The density of CoNiSi4 (P4/mmm) should come to 5.086 g/cm³, within 0.010 g/cm³. Calculations in the chgnet package with CHGNet 0.3.0 show at which pressure this happens. Runs are possible only at 0, 1.5, 3 and 6 GPa.

The first run, at 1.5 GPa, gives 4.938 g/cm³. With the value too low, the search turns to 6 GPa, because pressure raises the density. The run gives 5.091 g/cm³. With 5.091 g/cm³ at 6 GPa, the search ends after two runs. By interpolation between the runs, exactly 5.086 g/cm³ would lie near 5.85 GPa.